# Finding the strain along [010] under uniaxial stress at which ZrCl4 (P2/c) reaches a target minimum direct gap

At which strain along [010] under uniaxial stress does the minimum direct gap of ZrCl4 (P2/c) come to 3.392 eV, within 0.007 eV? Calculations with LDA, run in GPAW 26.7.0, are used to settle this. A prior relaxation with PBE+D3(BJ) provided the crystal structures on which these calculations are based. Calculations are limited to a fixed set of settings, namely -4.5, -3, -1.5 and 0 %.

At -3 %, the starting point, the result is 3.297 eV.

Because the result is too low and one run cannot tell which way to go, -1.5 % is tried as a second setting, giving 3.353 eV.

Drawing a straight line through the two most recent results puts the target near -0.5 %, so the next run uses the closest available setting, 0 %, and obtains 3.395 eV.

This meets the target within the allowed tolerance, and the search ends with three runs in total.